To see at which shear strain between [110] and [001] AlSb (zinc blende) attains a band gap of 1.95 eV, within 0.01 eV, we run a sequence of calculations with evGW0@r2SCAN in VASP 6.6.1. The geometry of each crystal comes from an earlier relaxation with HSE06. The calculations are limited to a fixed set of settings, namely 0, +0.75, +1.5 and +2.25 %, and no values in between are available.

We begin at 0 % and obtain 1.99 eV. With the first run at one end of the range and its value too high, there is only one direction left to search. +1.5 % comes next and yields 1.91 eV.

From a linear estimate based on the last two runs, the target should lie near +0.75 %. The run at +0.75 %, as close as the settings allow, gives 1.95 eV. This result is within the tolerance, so the search is finished.

It helps to have the runs side by side, so here they are in the order in which they were performed.

| strain (%) | band gap (eV) |
|---|---|
| 0 | 1.99 |
| 1.5 | 1.91 |
| 0.75 | 1.95 |